Choice of biaxial strain in the (001) plane to reach a specified density for CdCu2SnO4 (C2/m)

For CdCu2SnO4 (C2/m), the biaxial strain in the (001) plane is sought at which the density equals 6.411 g/cm³ within 0.010 g/cm³. The search uses PBEsol as implemented in VASP 6.6.1. The available runs are restricted to -2, -1, 0, +1 and +2 %.

Starting at 0 % yields 6.293 g/cm³. It is known that stretching a crystal usually lowers its density. With the present value too low, the search therefore moves to -2 %, which returns 6.413 g/cm³. With this the target of 6.411 g/cm³ is met to within tolerance, and no further runs are needed.